We searched for the biaxial strain in the (0001) plane that brought the mean nearest-neighbour distance of HfReSe2S2 (P-6m2) to 2.512 Å, within 0.002 Å, using PBE+D3(BJ) calculations performed with GPAW. The grid of settings comprised -2.4, -1.2, 0, +1.2 and +2.4 % only.

Starting at +2.4 %, we obtained 2.554 Å. The run so far had given a value that was too high. The next setting, 0 %, was taken on the side indicated because stretching a crystal usually moves its atoms apart. It yielded 2.531 Å. A linear estimate from the last two runs placed the target near -2.0 %, so the next run was made at -2.4 %, the closest available setting. It gave 2.513 Å. This agreed with the target of 2.512 Å within the tolerance, and no more runs were needed after three runs.